At which pressure does the mean nearest-neighbour distance of ScNbO4 (P-4m2) reach 2.002 Å, within 0.001 Å? This was determined by PBE calculations in Quantum ESPRESSO. Calculations are available only at 0, 5, 10, 15 and 20 GPa.

At 0 GPa, the initial calculation yields 2.011 Å.

The result up to this point is too high. Given that pressure usually brings the atoms closer together, the setting 10 GPa is taken next, and it gives 2.002 Å. This result is close enough to the target, within the stated tolerance, and the search ends at this point.